Which of 9 crystals of four elements has a formation energy of -2.64 eV/atom, within 0.10 eV/atom? We calculate the formation energy candidate by candidate with SevenNet-l3i5 in SevenNet 0.13.0. The table below lists the mean nearest-neighbour distance of each candidate from earlier calculations.

| candidate | structure | mean nearest-neighbour distance (Å) |
|---|---|---|
| In3Ni2Cu3Pd4 | P3m1 | 2.606 |
| Ba2CoNiSe4 | P4mm | 2.636 |
| HfSi2SnO8 | P2_1 | 1.686 |
| Hf2SiSnO8 | Pmmm | 1.976 |
| GaIn2AsN4 | I-4 | 2.042 |
| KNaLi2Te2 | Pmma | 3.012 |
| Ti2SnPb3O9 | P4mm | 2.040 |
| Lu2Zn4CoPb4 | Pmm2 | 2.866 |
| LaCuTeO | P4/nmm | 2.532 |

Earlier results for crystals of four elements show that those with a larger mean nearest-neighbour distance mostly have a higher formation energy. This guides the choice of the next candidate.

The search opens with KNaLi2Te2. Its formation energy is -1.04 eV/atom. The result lies above the target. We move to a smaller mean nearest-neighbour distance and choose LaCuTeO (2.532 Å), which yields -1.91 eV/atom. A straight line through the last two results puts the target at a mean nearest-neighbour distance of about 2.129 Å. Among the remaining candidates GaIn2AsN4 comes nearest (2.042 Å), and it gives 0.17 eV/atom. The rule of thumb fails for GaIn2AsN4, so more than the mean nearest-neighbour distance matters here. We go on with the search. Since the result is too high, we go to a smaller mean nearest-neighbour distance: HfSi2SnO8, at 1.686 Å, gives -2.55 eV/atom. The target is met by HfSi2SnO8, with -2.55 eV/atom. In total we use four runs.